Using PBEsol in Quantum ESPRESSO 7.5, the density is calculated for candidates from a set of 12 crystals that contain oxygen, one after another, until one reaches 8.526 g/cm³ within 0.200 g/cm³. The mean atomic mass of each candidate is already known and is listed in the table below.

```
candidate         structure  mean atomic mass (u)
KAsO2                  Pbcm                  36.5
GaCd2AgO4               I-4                  58.3
BaSrTi2O6              I4mm                  41.7
HfTiSi2O8              Imm2                  34.2
YV2BiO8               I-4m2                  44.0
SiO2                   C2/c                  20.0
CuWO3      cubic perovskite                  59.1
ScAlBi2O6               R-3                  58.6
TaSbO5                   Pm                  54.7
HfWO4                  Cmmm                  71.1
Ru2O3                  R-3c                  50.0
ScInO3                   R3                  41.6
```

Earlier results for crystals that contain oxygen show that those with a higher mean atomic mass mostly have a higher density. This guides the choice of candidates.

1. The search begins with SiO2, and the calculation gives 2.201 g/cm³.
2. This is too low, so the next candidate should have a higher mean atomic mass: CuWO3, with 59.1 u. It gives 8.525 g/cm³.

This crystal meets the target of 8.526 g/cm³ within the tolerance, and the search ends after two runs.